**Adjustment of the pressure to reach a chosen volume per atom for Cr3Si (Pm-3n)**

This workflow searches for the pressure that brings the volume per atom of Cr3Si (Pm-3n) to 10.865 Å³ (tolerance 0.030 Å³). Each run is a PBE calculation in CP2K. Calculations can be carried out only at 0, 4, 8 and 16 GPa, so any answer is restricted to these settings.

The first run, at 0 GPa, gives 11.505 Å³. At this point the result is too high. It is known that pressure lowers the volume per atom, so the search moves to 8 GPa, obtaining 11.155 Å³.

Drawing a straight line through the two most recent points suggests about 14.6 GPa. The closest setting that can be used is 16 GPa, yielding 10.853 Å³. The result is close enough to 10.865 Å³, and the search stops here after three runs.